Here is a search problem. For Al3Ga2InN6 (P3m1), at which biaxial strain in the (10-10) plane does the maximum zone-centre phonon frequency without LO shift come to 830.6 cm⁻¹ within 2.0 cm⁻¹? The runs use PBE in the unnamed plane-wave code. Only the settings -2.4, -1.6, -0.8 and 0 % are open to us, so we work with these.

Our first try is at 0 %, and it comes out at 797.0 cm⁻¹. We began at one end of the range and got a value below the target. The search can only continue in one direction now. Trying -1.6 % gives 820.2 cm⁻¹. Using a linear estimate through the last two points gives about -2.32 %. The nearest setting is -2.4 %, and there the value is 830.6 cm⁻¹. The result falls within the tolerance, so the search is finished after three runs.